At which share of P replaced by N does the lattice parameter c of AlGa2InP4 (P-42m) equal 5.309 Å, within 0.040 Å? PBEsol calculations in Quantum ESPRESSO 7.5 are used to answer this. Runs are available at 0, 25, 50 and 75 % and at no intermediate or further settings.

The first calculation is done at 0 % and gives 5.567 Å. With the first run at the edge of the range giving too high a value, the search could only move in one direction. 25 % was therefore used next and gave 5.321 Å. This is within the tolerance, so the search ends after two runs.